Which of 9 films that contain magnesium has a surface energy of 0.529 J/m², within 0.040 J/m²? The surface energy is calculated with r2SCAN in VASP 6.6.1, one candidate at a time.

For each candidate, the mean nearest-neighbour distance is known from earlier work. The table collects these results.

```
candidate         crystal structure    film  mean nearest-neighbour distance (Å)
MgZn2(001)                     C2/c   7.2 Å                               2.7323
MgF2(001)                    rutile   7.5 Å                               1.9095
Mg2C(110)              antifluorite   3.8 Å                               2.2144
MgScGaO4(11-20)                 R3m   6.6 Å                               1.9272
MgZn2CdO4(010)                 Amm2  11.8 Å                               1.9463
MgInBr3(001)                   Pnma   7.6 Å                               2.7255
Mg3ZnCd2Te6(010)                 Cm  20.4 Å                               2.7292
MgS2(11-20)                    R-3m   5.9 Å                               2.2220
MgZnO2(11-20)                   R3m   4.9 Å                               1.8869
```

Among films that contain magnesium, earlier results link a larger mean nearest-neighbour distance to a lower surface energy in most cases. This guides the search.

The first candidate is MgZn2CdO4(010). Its surface energy comes out at 2.581 J/m².

Too high. The next candidate should have a larger mean nearest-neighbour distance. MgZn2(001), at 2.7323 Å, gives 0.529 J/m².

This is the crystal that was looked for. The search took two runs.